To find the share of Si replaced by Ge that brings the lattice parameter a of Si3N4 (P6_3/m) to 7.985 Å (tolerance 0.030 Å), we ran a series of PET-OMat-S calculations in UPET 0.3.1. Only the settings 0, 16.7, 50, 83.3 and 100 % are accessible in the present set of runs.

Starting from 100 %, we obtain 8.126 Å.

50 % was tried next, because the first run, made at the end of the range of settings, gave a value that was too high and left candidates on one side only. It gave 7.894 Å.

The linear estimate from the last two runs is about 70 %. Choosing the nearest setting, 83.3 %, gives 8.042 Å.

Neither 50 % nor 83.3 %, which are neighbouring settings, gives a result within the tolerance, although the target of 7.985 Å lies between their values. The closest result is that of 83.3 %, namely 8.042 Å. A linear estimate between the two points gives about 70 %.